The question was at which biaxial strain in the plane normal to [001] the minimum direct gap of MgS (rock salt) reaches 3.93 eV, within 0.01 eV. We answered it with PBE calculations in the unnamed plane-wave code. Runs were only possible at -4.72, -4.53, -2.2, 0 and +3.66 %.

The search began at 0 %. The result was 3.60 eV. The value was below the target. Since the direction was not yet known, we tried +3.66 % next and got 3.14 eV. From a linear estimate through the last two runs, the target lay at about -2.63 %. We ran the nearest available setting, -2.2 %, and got 3.75 eV. The last two runs, joined by a straight line, pointed to about -3.93 %. The next run was at -4.53 %, the nearest available setting, and gave 3.93 eV. This was close enough to 3.93 eV, which ended the search after four runs.